### Determination of the biaxial strain in the (001) plane at which Sn (Imma) attains a specified density

The question considered is which biaxial strain in the (001) plane brings the density of Sn (Imma) to 7.64 g/cm³, with a tolerance of 0.02 g/cm³. It is answered by LDA calculations in VASP. Results exist for the settings -4.5, -3, -1.5 and 0 % only. Intermediate settings were not computed.

The first run, at 0 %, gives 7.48 g/cm³. As stretching a crystal usually lowers its density, and the value obtained so far was too low, the search continued with -3 %. The result was 7.77 g/cm³. From the last two points, a linear estimate puts the target at roughly -1.7 %. The nearest setting is -1.5 %, where the result is 7.65 g/cm³. This value lies within the tolerance of the target, and the search stops after three runs.